# Searching crystals of 5 elements for a chosen formation energy

Here are 10 crystals of 5 elements. We want one whose formation energy comes to −1.476 eV/atom, within 0.080 eV/atom. Candidates are calculated one after another with r2SCAN in VASP 6.6.1. Earlier calculations already give the volume per atom of each candidate. The table below lists them.

| candidate | structure | volume per atom (Å³) |
|---|---|---|
| Al3GaIn2Sb2As4 | C2 | 26.7 |
| La2C2BrN4Cl | P-1 | 16.5 |
| K2In2TeSO2 | Pmm2 | 26.7 |
| KBe2BBr2O3 | R32 | 17.9 |
| Mg2ZnCdS2O2 | Pm | 17.1 |
| Al2Ga3InAs5P | Cm | 23.3 |
| Cs2AgBiI4Br2 | I4/mmm | 41.9 |
| NaLiTaNbO6 | R3 | 11.3 |
| Ba2MnCu2Se2O2 | I4/mmm | 18.8 |
| LuAl2CNO | R-3m | 11.8 |

Earlier results for crystals of 5 elements show a pattern. Those with a larger volume per atom mostly have a higher formation energy. That helps steer the search. We start with Al2Ga3InAs5P. The calculation gives −0.500 eV/atom. The result is too high. The next pick is LuAl2CNO, with a smaller volume per atom of 11.8 Å³. It returns −1.814 eV/atom. By a linear estimate, the target sits at a volume per atom of about 14.8 Å³. The best match left is La2C2BrN4Cl, whose volume per atom is 16.5 Å³. The calculation gives −1.466 eV/atom. That result is close enough to the target of −1.476 eV/atom. The search ends with this crystal.